## Searching crystals of three elements for a target effective hole mass

We seek a crystal among 12 crystals of three elements with an effective hole mass of 0.713 mₑ, within 0.050 mₑ. The effective hole mass is computed for one candidate at a time. The calculations use PBEsol in VASP.

From earlier calculations we have the following minimum direct gaps.

| candidate | minimum direct gap (eV) |
|---|---|
| Al5BP6 (P3m1) | 0.793 |
| NaTlCl2 (P4/mmm) | 3.103 |
| LiCuS (half-Heusler) | 0.966 |
| AlIn5P6 (Cm) | 0.896 |
| CaZnTe2 (R-3m) | 1.060 |
| MgZn2Se3 (Imm2) | 1.605 |
| MgSiAs2 (I-42d) | 1.061 |
| Ti2N2O (Cc) | 1.397 |
| Mg3ZnSe4 (P-43m) | 2.081 |
| Al5Sb3As2 (R3m) | 0.369 |
| ScSbO4 (I4_1/amd) | 2.133 |
| Sr2TiO4 (I4/mmm) | 2.125 |

We limit the rule to crystals of three elements. For these, earlier results show that a larger minimum direct gap mostly means a larger effective hole mass. The next candidate is chosen accordingly.

First candidate: Mg3ZnSe4, with an effective hole mass of 0.415 mₑ. This is too low. So a crystal with a larger minimum direct gap comes next. That is ScSbO4, with a minimum direct gap of 2.133 eV. It gives 1.665 mₑ. This is too high. So a crystal with a smaller minimum direct gap comes next. That is Sr2TiO4, with a minimum direct gap of 2.125 eV. It gives 1.435 mₑ. Result: no crystal found. According to the rule that guided the search, the minimum direct gap should fall between 2.081 eV and 2.125 eV. The untried candidates all lie outside this range. The nearest value came from Mg3ZnSe4, with 0.415 mₑ. In total, three runs were made.